For LiBiI4 (Imma), the band gap depends on the biaxial strain in the (001) plane. Runs with r2SCAN+D3(BJ) in GPAW 26.7.0 find the biaxial strain in the (001) plane that gives 1.999 eV, within 0.005 eV. Before these calculations, the structures had been relaxed with r2SCAN. The available settings are -1, -0.5, 0, +0.5 and +1 %. No other setting can be run.

Start at 0 %. The run gives 2.024 eV. The result lies above the target. A second run at -1 % is needed to find the direction. It gives 2.080 eV.

From the last two runs, a straight line puts the target at about +0.45 %. At +0.5 %, the closest setting, the run gives 1.998 eV. This is within the tolerance. The search ends.